The question is which of 16 crystals of space group Cm has a density of 4.187 g/cm³, within 0.100 g/cm³. To answer it, the density is calculated with PBE+D3 in CP2K 2026.2, one candidate after the other. Each candidate is listed here with its mean atomic mass, which needs no new calculation.

| candidate | mean atomic mass (u) |
|---|---|
| MgZnSe2 | 61.91 |
| In3AsP2 | 80.22 |
| Hg3SeS2 | 124.14 |
| Ga6Sb5N | 86.76 |
| Al4In8SbAsP10 | 63.87 |
| Al2GaAs2P | 50.75 |
| MgZn3Cd2O6 | 45.10 |
| AlGa2InS6 | 47.36 |
| Al2InAs2P | 58.27 |
| BiSbSe3 | 113.53 |
| BiSb3Te5Se | 129.12 |
| MgZn3Se4 | 67.04 |
| Bi3SbTe3SeS2 | 127.46 |
| Bi3SbTe5Se | 146.57 |
| Ga4In2AsN5 | 54.46 |
| Al3In5Sb4As2P2 | 84.62 |

The choice here is guided by earlier results for crystals of space group Cm: a higher mean atomic mass mostly comes with a higher density.

We start with Bi3SbTe3SeS2, which gives 6.872 g/cm³. Too high. A lower mean atomic mass should help, so Al2InAs2P (58.27 u) comes next and yields 4.037 g/cm³. Next comes MgZnSe2, whose mean atomic mass of 61.91 u is closest to the linear estimate of 61.93 u. Its result is 4.166 g/cm³. This crystal meets the target within the tolerance, which ends the search after three runs.